We want the pressure that brings the lattice parameter c of MgHgTe2 (I-42d) to 13.0402 Å, allowing 0.0200 Å either way. Calculations with r2SCAN+SOC in the unnamed plane-wave code settle this. The settings we can compute are limited to 0, 1, 2 and 3 GPa.

At 0 GPa, the first run gives 13.0762 Å. The value so far is too high. Since pressure usually shortens the lattice parameters, the next setting to try is 1 GPa, which gave 12.9797 Å. The target of 13.0402 Å lies between the results for 0 GPa and 1 GPa, which are neighbouring settings, but neither is within the tolerance. The closer one is 0 GPa, with 13.0762 Å. A straight line between the two results reaches the target at about 0.4 GPa.